## Screening crystals of three elements for a given transverse speed of sound

To find which of 11 crystals of three elements has a transverse speed of sound within 0.100 km/s of 2.500 km/s, I calculated the candidates in turn with MACE-MPA-0+D3(BJ), using MACE 0.3.16. I already had the volume per atom of every candidate from previous calculations, listed below.

```
candidate  structure  volume per atom (Å³)
Al3InO6           R3                   9.5
TiSiO4          Pmmm                   9.2
YScO3            R32                  13.2
TaSbO5          Amm2                  14.1
In2SbP         P-4m2                  30.1
Al2InAs3        C222                  24.5
Zr5SiN8         R-3m                  12.6
Li2GeS3       Cmc2_1                  19.7
Sn4S7O            P1                  20.6
HfSnO4        Pmn2_1                  12.5
ZnSiO3          Amm2                  13.2
```

Among crystals of three elements, a larger volume per atom has mostly gone with a lower transverse speed of sound in earlier results. I let that steer which candidate to try. First up was ZnSiO3, at 3.542 km/s. Too high. Next I took Li2GeS3, whose volume per atom is larger (19.7 Å³), and got 2.471 km/s. That makes this the crystal I was after, matching 2.500 km/s closely enough.